Calculations with PET-OMAD-S in UPET serve to determine the pressure at which ZnS (wurtzite) reaches a longitudinal speed of sound of 5.64 km/s, within 0.03 km/s. Calculations can be carried out only at the following settings: 0, 2.5, 5 and 10 GPa.

At 0 GPa, the first run gives 5.39 km/s. With the first run at the end of the available range and its result too low, all remaining candidates lie on one side. 5 GPa is tried next and gives 5.65 km/s. The search is complete, since this value is within the tolerance.